Finding a crystal with a given band gap among crystals that contain silver

Which of 8 crystals that contain silver has a band gap of 1.81 eV, within 0.04 eV? The band gap is calculated for one candidate at a time, with r2SCAN+D3(BJ) in GPAW. The crystal structures were relaxed beforehand with a different method, HSE06.

Known values of the mean atomic mass for all candidates:

| candidate | structure | mean atomic mass (u) |
|---|---|---|
| AlAg2BSe4 | I-4 | 71.18 |
| Al2GaAg3S6 | P31m | 53.30 |
| AlAgS2 | I-42d | 49.74 |
| Al2AgAuS4 | I-4 | 60.88 |
| AgGaS2 | P3m1 | 60.43 |
| CdCuAgSiTe4 | I-4 | 102.79 |
| AlGa2Ag3S6 | P31m | 56.87 |
| AlAgS2 | P3m1 | 49.74 |

We choose by mean atomic mass. For crystals that contain silver, a higher mean atomic mass has mostly gone with a smaller band gap.

Start with AlAgS2 (P3m1). The result is 2.29 eV. The value is too high. A higher mean atomic mass should help, so we try Al2AgAuS4 (60.88 u). It gives 1.81 eV. So this is the crystal we wanted. It meets 1.81 eV.